This entry tracks a search over strain along [001] under uniaxial stress for RbKNb2O6 (P4/mmm). The target is a volume per atom of 13.48 Å³ within 0.01 Å³, and each run uses SevenNet-l3i5 in SevenNet. Of all possible settings, only -1.6, -0.8, 0, +0.8 and +1.6 % can be used in a run.

A first run is made at 0 % and gives 13.55 Å³.

Because stretching a crystal usually gives it more volume, a value that is too high means stepping toward -0.8 %. Result: 13.48 Å³.

That is within tolerance, so the search stops here.